Which of 9 crystals that contain arsenic has a longitudinal speed of sound of 3.5 km/s, to within 0.1 km/s? The longitudinal speed of sound is calculated for one candidate at a time, with PBEsol in the unnamed plane-wave code. From previous calculations we already know the mean nearest-neighbour distance of each candidate. These values are collected in the following table.

```
candidate,structure,mean nearest-neighbour distance (Å)
Ga2In5As7,R3m,2.5545
In6SbAsP4,C222,2.5844
Li9SbAs2,Immm,2.6544
Al2AsP,P-6m2,2.5529
AlIn2AsP2,Cm,2.4439
In3AsP2,I-4m2,2.5655
Ga3AsN2,I-4m2,2.0661
In4BiAs3,P-43m,2.6863
Zn2Si2SbAs3,C2,2.4103
```

Earlier results for crystals that contain arsenic show that those with a larger mean nearest-neighbour distance mostly have a lower longitudinal speed of sound, and we use this to guide the choice. The search begins with Li9SbAs2, for which the result is 5.1 km/s. This is too high, so the next candidate should have a larger mean nearest-neighbour distance: In4BiAs3, with 2.6863 Å. It gives 3.6 km/s. The target of 3.5 km/s is met within the tolerance, so this is the crystal we wanted.